We ask at which biaxial strain in the (001) plane the strain normal to the plane of HfTiFe2H2 (Amm2) reaches −0.70 %, within 0.20 %, and answer this with PET-OMat-S calculations in UPET 0.3.1. No settings other than -1.6, -0.8, +0.8 and +1.6 % were considered in the runs.

The search opens with a run at −0.8 %, which gives 0.71 %.

The current value is too high, and the physics offers a clear guide here: a crystal that is stretched in a plane usually gets thinner across it. Following this, the search turns to +1.6 %, where the value is −1.55 %.

A straight line through the last two runs reaches the target at about +0.70 %. The nearest available setting is +0.8 %, which gives −0.82 %.

The value falls within the tolerance, and the search stops here, having used three runs.

The table below lists every run described above, in the order in which it was carried out.

```
strain (%)  normal strain (%)
−0.8                     0.71
1.6                     −1.55
0.8                     −0.82
```